Question: which of these 10 crystals that contain germanium reaches a minimum direct gap of 1.623 eV, within 0.060 eV? We answer it with LDA in CP2K, one candidate per run. Structure relaxation was a separate step. It used another method, PBEsol.

We already know the mean atomic mass of all candidates. The table gives it.

```
candidate   structure  mean atomic mass (u)
CsGeBr3           R3m                 89.05
Si4GeSn          Imm2                 50.61
GeO2             Pbcn                 34.88
Si7Ge9             Pm                 53.14
Zn3In2GeO8         Cm                 44.74
MgZnGeSnO6         R3                 37.70
Ge3N2O3        Cmc2_1                 36.74
GeSn4Te4Se        R3m                113.68
Cd4SiGeO8        P3m1                 48.45
Si5GeP8            Cc                 32.92
```

Which candidate comes next? For crystals that contain germanium, earlier results help. A higher mean atomic mass there mostly means a smaller minimum direct gap. First we calculate Si7Ge9. Its minimum direct gap is 0.265 eV. Too low. We move to a lower mean atomic mass and choose GeO2, whose mean atomic mass is 34.88 u. The result is 1.663 eV. So this crystal is the one we wanted. We stop.